The aim was to find which of 12 crystals of 5 elements has a transverse speed of sound of 1.7 km/s to within 0.1 km/s. Candidates were calculated one after another with MACE 0.3.16 at the MACE-MPA-0 level. Values of the mean atomic mass, available for all candidates beforehand, are collected below.

```json
[
  {"candidate": "MgZnCdTeSe2", "structure": "Cmc2_1", "mean atomic mass (u)": 81.3},
  {"candidate": "Al2Ga4Sb2AsP3", "structure": "Cm", "mean atomic mass (u)": 62.0},
  {"candidate": "NaTiSnBiO6", "structure": "R3", "mean atomic mass (u)": 49.5},
  {"candidate": "MgCdSi2As2P2", "structure": "P-4", "mean atomic mass (u)": 50.6},
  {"candidate": "Cs2Y2Hg2SeS5", "structure": "Amm2", "mean atomic mass (u)": 90.3},
  {"candidate": "BaSrCa2Sb2O", "structure": "Imm2", "mean atomic mass (u)": 80.7},
  {"candidate": "Ta3Nb4VC2N6", "structure": "Cm", "mean atomic mass (u)": 67.1},
  {"candidate": "BaSrHfNbO6", "structure": "Pmmm", "mean atomic mass (u)": 59.2},
  {"candidate": "Mg2Zn2Ge3SnO12", "structure": "R3", "mean atomic mass (u)": 35.4},
  {"candidate": "Zn6Cd6Te2SeS9", "structure": "P31m", "mean atomic mass (u)": 70.4},
  {"candidate": "BaSrLaRuO6", "structure": "R3", "mean atomic mass (u)": 56.1},
  {"candidate": "AlGa3In2As5P", "structure": "Cm", "mean atomic mass (u)": 72.6}
]
```

Earlier results for crystals of 5 elements show that those with a higher mean atomic mass mostly have a lower transverse speed of sound. This trend was used to guide the choice of candidates. The search was started with MgZnCdTeSe2, giving 2.0 km/s. This result is too high, so a crystal with a higher mean atomic mass was chosen next: Cs2Y2Hg2SeS5, whose mean atomic mass is 90.3 u. It gave 1.7 km/s. Agreement within the tolerance was thereby obtained, and the search among the crystals was ended after two runs.